### Adjusting the thickness of a hydrogen-capped film with (111) faces to set the electron affinity of Si (diamond)

The aim was to find the thickness of a hydrogen-capped film with (111) faces that brings the electron affinity of Si (diamond) to 3.428 eV, within a tolerance of 0.020 eV, on the basis of r2SCAN calculations carried out in GPAW. The crystal structures used in these calculations had previously been relaxed at the PBEsol level. Runs can be carried out only at 6.3, 9.4, 12.6 and 15.7 Å, with no intermediate settings.

A first calculation at 15.7 Å gives a value of 3.793 eV. With the first run placed at one end of the range of settings and its result too high, all remaining candidates lie on a single side. Among them, 9.4 Å comes next, and it gives 3.639 eV. The value approaches the target but does not yet reach it. Going further, to 6.3 Å, gives 3.427 eV. With this result inside the tolerance, the search stops, having taken three runs in total.